Using PBEsol in GPAW, I look for the biaxial strain in the (110) plane at which AlAs (zinc blende) reaches a volume per atom of 23.315 Å³, within 0.050 Å³. Runs are available at -0.75, 0, +0.75 and +1.5 % and at no other settings.

At 0 %, the result is 22.965 Å³.

My current result is too low, and stretching a crystal usually gives it more volume. I therefore chose +0.75 % and obtained 23.203 Å³.

The value moved the right way but stopped short, so I try +1.5 %, further along. It gives 23.447 Å³.

The search ends without a match. Results for +0.75 % and +1.5 %, adjacent settings, fall on either side of 23.315 Å³, and both are outside the tolerance. +0.75 % comes closest at 23.203 Å³. Interpolating linearly between them, I estimate the target setting at about +1.09 %.